Crystals of two elements: a search by transverse speed of sound

Among 10 crystals of two elements, which one has a transverse speed of sound of 2.987 km/s, within 0.070 km/s? Calculations with PBEsol in GPAW check one candidate at a time. The mean nearest-neighbour distance of every candidate is known from earlier calculations. Here they are.

| candidate | mean nearest-neighbour distance (Å) |
|---|---|
| Al3Cu (Cu3Au type) | 2.7579 |
| GaPt3 (Cu3Au type) | 2.7526 |
| ZrCo3 (Cu3Au type) | 2.6097 |
| SrSi2 (I4_1/amd) | 2.6045 |
| TaN (NiAs type) | 2.2219 |
| VPd3 (Cu3Au type) | 2.7172 |
| MgF2 (rutile) | 1.9909 |
| Si7Sn (I-42m) | 2.3803 |
| ScNi3 (Cu3Au type) | 2.5838 |
| HgSe (rock salt) | 2.8397 |

We choose by mean nearest-neighbour distance. For crystals of two elements, a larger mean nearest-neighbour distance has mostly gone with a lower transverse speed of sound. The calculation for TaN comes first. It gives a transverse speed of sound of 3.771 km/s. The result is above the target. We pick a crystal with a larger mean nearest-neighbour distance. This is ScNi3, at 2.5838 Å. It gives 3.163 km/s. Linear estimate for the mean nearest-neighbour distance: about 2.6886 Å. Nearest remaining candidate: VPd3, with 2.7172 Å. Result: 3.008 km/s. The result meets 2.987 km/s. This is the crystal we sought, found after three runs.